### Target band gap among crystals of space group Pnma

Among 10 crystals of space group Pnma, one with a band gap of 6.7 eV, within 0.2 eV, was sought. Each candidate was calculated in turn with LDA in CP2K. Relaxation of the structures had been done with r2SCAN, ahead of the calculations listed here.

The table below lists the known mean atomic mass of each candidate.

```
candidate  mean atomic mass (u)
NiGe                      65.66
NaMgF3                    20.86
Sc2O3                     27.58
MnSeO3                    36.38
LaYO3                     55.16
YCuS2                     54.14
NiSi                      43.39
NaMnPO4                   24.70
ZnAsS                     57.45
Ni4B3                     38.17
```

Earlier results for crystals of space group Pnma showed that those with a higher mean atomic mass mostly had a smaller band gap. This guided the choice of candidates. The first candidate was Ni4B3, with a band gap of 0.0 eV. This was too low, so a crystal with a lower mean atomic mass came next: NaMgF3, whose mean atomic mass was 20.86 u. It gave 6.8 eV. Its result matched 6.7 eV within the tolerance, which made it the crystal looked for.